## Which biaxial strain in the (100) plane gives MnFe4B2P (I4/mcm) the wanted net spin moment per atom

To find the biaxial strain in the (100) plane at which the net spin moment per atom of MnFe4B2P (I4/mcm) is 0.65 μB, within 0.01 μB, I ran a series of calculations with LDA in VASP. I should add that the structures used here had already been relaxed with PBEsol. Bear in mind that the calculations can be set up at -4.5, -3, -1.5 and 0 % and at no other settings.

The first setting was 0 %, with a result of 0.76 μB.

Because the run at the end of the range already gave too high a value, the remaining candidates all lay on one side of it. Of those, −3 % was next, and it gave 0.65 μB.

Since this lies within the tolerance, the search was complete after two runs.